The question was which of 15 crystals of space group Pnma had a formation energy of -0.893 eV/atom, within 0.100 eV/atom. We calculated the formation energy one candidate at a time, with PBE+U in VASP.

The table below lists the known mean atomic mass of each candidate.

| candidate | mean atomic mass (u) |
|---|---|
| NdEuTbO4 | 74.2 |
| EuRhSi | 94.3 |
| HoVO3 | 52.8 |
| GdGaPd2 | 110.0 |
| PrVO3 | 48.0 |
| EuBi2S4 | 99.7 |
| ErVO3 | 53.2 |
| TlNiCuO2 | 71.7 |
| GdRhB2 | 70.4 |
| LiNiCuO2 | 32.2 |
| DyCoO3 | 53.9 |
| GdNiPb | 141.0 |
| VNiAgO4 | 40.2 |
| NdEuZn2Rh2 | 105.5 |
| FeSO4 | 25.3 |

We relied on a trend seen in crystals of space group Pnma. Where the mean atomic mass was higher, the formation energy was mostly higher too. The next candidate was picked on that basis.

First came EuBi2S4. Its formation energy was -1.155 eV/atom.

Below the target. A crystal with a higher mean atomic mass was needed. We took GdGaPd2 (110.0 u), which gave -0.852 eV/atom.

That was within the tolerance, so this crystal was the one sought. No more crystals were tried.